At which strain along [001] under uniaxial stress does the density of Nb3Sb (Pm-3n) reach 8.994 g/cm³, within 0.010 g/cm³? r2SCAN calculations in VASP 6.6.1 are used to find out. Runs are available only at -2, -1, 0, +1 and +2 %.

A first calculation at +2 % yields 8.950 g/cm³. The current value is too low, and stretching a crystal usually lowers its density. This points to +1 % as the next setting. It gives 8.998 g/cm³. This meets the target: at +1 %, the value is 8.998 g/cm³, after two runs.